Question: which of 15 crystals that contain cadmium has a shortest interatomic distance of 2.627 Å, within 0.030 Å? The shortest interatomic distance is calculated with PBEsol in the unnamed code, one candidate at a time. The mean atomic mass of each candidate is already known:

| candidate | mean atomic mass (u) |
|---|---|
| CdIn2Te4 (I-4) | 122 |
| CdTe (P3_121) | 120 |
| CdTe (zinc blende) | 120 |
| Ti2CdC (P6_3/mmc) | 55 |
| TlCdI3 (cubic perovskite) | 139 |
| CdSe (zinc blende) | 96 |
| CdGeAs2 (chalcopyrite) | 84 |
| Cd3As2 (Pn-3m) | 97 |
| CdGa2Se4 (I-4) | 81 |
| CdCu2GeSe4 (I-42m) | 79 |
| CdSe (wurtzite) | 96 |
| CdO (rock salt) | 64 |
| CdTiO3 (R-3) | 42 |
| CdS (zinc blende) | 72 |
| NaCdI3 (cubic perovskite) | 103 |

Trend for crystals that contain cadmium from earlier results: higher mean atomic mass, mostly larger shortest interatomic distance. The search follows this trend.

1. Run 1: CdTe (P3_121), shortest interatomic distance 2.831 Å.
2. Above target, so the next choice is NaCdI3, with a lower mean atomic mass of 103 u. It yields 2.919 Å.
3. Contrary to the rule, NaCdI3 lies further from the target than the previous candidate, so the mean atomic mass does not determine the result alone. Since the result exceeds the target, the search turns to CdGa2Se4, whose mean atomic mass is lower, at 81 u. Its result is 2.422 Å.
4. This is too low, so a crystal with a higher mean atomic mass is next: Cd3As2, with a mean atomic mass of 97 u. It gives 2.742 Å.
5. The result is too high. CdSe (zinc blende), with a lower mean atomic mass of 96 u, follows and gives 2.633 Å.

CdSe (zinc blende) meets the target with 2.633 Å, after five runs.